The question addressed here is which of 10 crystals of space group P2/m reaches a formation energy of -0.82 eV/atom, allowing a deviation of 0.05 eV/atom. Candidates were calculated singly with PBE in SIESTA.

Earlier calculations provide the volume per atom for every candidate, as given in the following table.

| candidate | volume per atom (Å³) |
|---|---|
| NaCrWS4 | 20.151 |
| Ba2Mg3Zr2Co2 | 25.264 |
| CuAu3Sn4 | 23.019 |
| FeNiPdPt | 13.689 |
| NaCrTeS4 | 24.209 |
| IrRu2WO8 | 11.023 |
| Rb2Cd8AsP5 | 26.351 |
| HfW3O8 | 11.775 |
| Rb2Cd8As3P3 | 27.073 |
| NaNbCrS4 | 20.734 |

Earlier results for crystals of space group P2/m show that those with a larger volume per atom mostly have a higher formation energy. This tendency guides the choice of the next candidate.

The first candidate is HfW3O8, whose formation energy comes out as -2.18 eV/atom. The next candidate is CuAu3Sn4, selected for its larger volume per atom of 23.019 Å³, since the previous value was too low. Its result is -0.06 eV/atom. The last two results define a straight line. It reaches the target at a volume per atom of about 18.988 Å³. Among those left, NaCrWS4 is closest, at 20.151 Å³, and gives -0.80 eV/atom. This is the crystal that was looked for, and the search concludes after three runs.